### Finding the pressure that gives NaSbF6 (Fm-3m) a chosen elastic constant C11

At which pressure does the elastic constant C11 of NaSbF6 (Fm-3m) come to 206.01 GPa? The tolerance is 8.00 GPa. To answer this, I ran PBEsol calculations in VASP. Results can be computed for 0, 2.5, 5 and 10 GPa, but not for any other setting.

At 5 GPa, the first run gives 141.61 GPa.

So far the value is too low. A single run cannot show the direction. The next run is at 10 GPa. It gives 211.29 GPa. This value is close enough to 206.01 GPa. No further runs are needed.